The pressure at which the transverse speed of sound of InP (zinc blende) reaches 2.536 km/s, within 0.010 km/s, is sought. It is determined by calculations with PBEsol in Quantum ESPRESSO 7.5. No settings other than 0, 2, 4 and 6 GPa are available for runs.

The first run, at 0 GPa, gives 2.599 km/s. At the outermost setting used in the first run, the value came out too high, which leaves only the settings on one side. Of these, 2 GPa is taken next and gives 2.557 km/s. The change was in the right direction but too small. A run further on, at 4 GPa, gives 2.509 km/s. The results for 2 GPa and 4 GPa, two adjacent settings, bracket the target of 2.536 km/s, yet neither lies within the tolerance, so no setting can be given. Of the two, 2 GPa comes closest, with 2.557 km/s. The target is reached at about 2.9 GPa when a straight line is drawn between the two results.